# The density of states near the Fermi level across crystals of four elements and a match to the target

My goal was to find, among 10 crystals of four elements, one whose density of states near the Fermi level comes to 0.524 states/eV per atom within 0.010 states/eV per atom. I ran LDA calculations in GPAW 26.7.0 for one candidate at a time.

The table below gives the mean atomic mass of each candidate, known before the search.

| candidate | structure | mean atomic mass (u) |
|---|---|---|
| Al2B3P3N2 | Cm | 20.73 |
| Cs2TlNiF6 | Fm-3m | 64.29 |
| NbWSe2S2 | P3m1 | 83.13 |
| TiBPN | P-6m2 | 25.91 |
| CdCuPF | P-6m2 | 56.48 |
| Sc2ZrAs2Se2 | Pmmm | 69.85 |
| TiVPb2O6 | P4/mmm | 60.92 |
| CrWP2I2 | P-6m2 | 91.93 |
| NbAlCuPt | F-43m | 94.63 |
| CoNiIrSi6 | Imm2 | 53.15 |

From what we already know about crystals of four elements, a higher density of states near the Fermi level usually comes with a higher mean atomic mass. That guided the next pick.

I started with Al2B3P3N2, whose density of states near the Fermi level came out at 0.124 states/eV per atom. Too low. Next I took NbWSe2S2, whose mean atomic mass is higher (83.13 u), and got 0.455 states/eV per atom. As the last result was too low, the search moved to a higher mean atomic mass and took NbAlCuPt (94.63 u), giving 0.588 states/eV per atom. The last two points, on a straight line, suggest a mean atomic mass of about 89.10 u. Among those left, CrWP2I2 is nearest with 91.93 u. It came out at 0.546 states/eV per atom. I've now made four runs in total and found no crystal that fits. Given the rule I followed in choosing candidates, the results point to a mean atomic mass somewhere from 83.13 u to 91.93 u, yet no remaining candidate sits in that interval. CrWP2I2 came nearest, with 0.546 states/eV per atom.